The task is to find the pressure at which Sr2HfTiO6 (P4/mmm) has a minimum direct gap of 2.593 eV. A deviation of 0.007 eV is allowed. Each run is a calculation with PBEsol, done in GPAW 26.7.0. Calculations are available only at 0, 4, 8 and 12 GPa.

First, a run at 0 GPa. This gives 2.540 eV. Step 2. The value from the first run is too low. That run used an end setting, so all remaining settings lie on one side of it. We take 4 GPa next. The result is 2.593 eV. This meets the target of 2.593 eV within the tolerance. The search took two runs.